# Crystals of space group Pmm2 selected by their effective electron mass

Using PBE in VASP, we calculate the effective electron mass of 9 crystals of space group Pmm2 one at a time until one reaches 0.80 mₑ, within 0.02 mₑ.

As a starting point, the following table gives the minimum direct gap of each candidate, taken from earlier calculations.

| candidate | minimum direct gap (eV) |
|---|---|
| Mg2Hg2Te3Se | 0.432 |
| BaCaZr2O6 | 3.549 |
| Ba3HfTi2O9 | 2.546 |
| Ca2ZrSnO6 | 2.884 |
| ZrWO5 | 1.880 |
| TaPb2BiO6 | 1.896 |
| AlInAsP | 0.884 |
| Sr2ZrSnO6 | 2.733 |
| B4P3N | 0.704 |

Earlier results for crystals of space group Pmm2 show that those with a larger minimum direct gap mostly have a larger effective electron mass. This trend guides the choice among the candidates.

A first calculation on B4P3N yields 0.38 mₑ.

This is too low, so a crystal with a larger minimum direct gap is chosen next: Ba3HfTi2O9, with a minimum direct gap of 2.546 eV. It gives 0.80 mₑ.

Since this result falls within the tolerance, this is the crystal that was sought, found after two runs.